We want to know the biaxial strain in the (001) plane for which the volume per atom of MgGeN2 (Pna2_1) comes to 11.8 Å³ within 0.1 Å³. Calculations with PET-OMat-S+D3(BJ), carried out in UPET, will tell us. Only -3, -2, -1 and 0 % are available as settings for the runs, and any answer must be chosen from among them.

A first run at −3 % gives a value of 11.3 Å³.
Our current result is too low, and we know that stretching a crystal usually gives it more volume. This tells us which side of the range to search, and the next run, with −2 %, gives 11.5 Å³.
That moved us towards the target without reaching it, so the next run is further on, at −1 %. It gives 11.6 Å³.
The result improved but did not reach the target, so we continue to 0 %, where the calculation gives 11.8 Å³.
This lies within the tolerance of the target, so the search ends here.

The table below lists every run described above, in the order in which it was carried out.

```
strain (%),volume per atom (Å³)
-3,11.3
-2,11.5
-1,11.6
0,11.8
```